The question is at which biaxial strain in the (0001) plane the strain normal to the plane of Si3Sn (P3m1) reaches -0.399 %, to within 0.050 %. We answer it by calculation with r2SCAN in VASP. We should keep in mind that runs can only be made at the following settings: -1.6, -0.8, +0.8 and +1.6 %.

The first run, at +0.8 %, gives -0.251 %. The value so far is too high. Since a crystal that is stretched in a plane usually gets thinner across it, the next setting should lie on the side this indicates, and so we take +1.6 %, which gives -0.486 %. Between the neighbouring settings +0.8 % and +1.6 % the result passes the target of -0.399 %, yet neither run falls within the tolerance. The best we have is +1.6 %, which gives -0.486 %. If we interpolate linearly, the target corresponds to about +1.30 %.